## Finding the thickness of a film with (010) faces that sets the ionisation energy of Ga3AlAs4 (Cm)

We look for the thickness of a film with (010) faces at which Ga3AlAs4 (Cm) has an ionisation energy of 5.47 eV, within 0.02 eV. The runs use LDA in GPAW. We can only run the calculations at 4, 6, 7.9 and 9.9 Å.

First run: 4 Å, giving 5.78 eV. After a first run at the end of the range that came out too high, only one direction is left. 6 Å gives 5.55 eV. That is closer, but not there yet. Going further, to 7.9 Å, gives 5.48 eV. This is within the tolerance, so the search ends.